Which of 9 crystals of space group P-42_1m that contain oxygen has a density of 5.87 g/cm³, to within 0.09 g/cm³? To answer this, the density is calculated candidate by candidate with PET-OMAD-S, using UPET 0.3.1. The candidates are listed below together with their mean atomic mass, which is known beforehand.

| candidate | mean atomic mass (u) |
|---|---|
| MgTaNbO6 | 44 |
| HfSiO4 | 45 |
| SiGeO4 | 27 |
| WO3 | 58 |
| TiGeO4 | 31 |
| HfSnO4 | 60 |
| HfTiO4 | 48 |
| SnSiO4 | 35 |
| GeSnO4 | 43 |

The choice of candidate follows a trend seen in earlier results for crystals of space group P-42_1m that contain oxygen: where the mean atomic mass is higher, the density is mostly higher as well.

1. The calculation for HfSnO4, the first candidate, yields 8.13 g/cm³.
2. Since the result lies above the target, we turn to a crystal with a lower mean atomic mass, namely SnSiO4 at 35 u. It gives 5.90 g/cm³.

With this value inside the tolerance, the crystal sought has been found, and the search ends after two runs.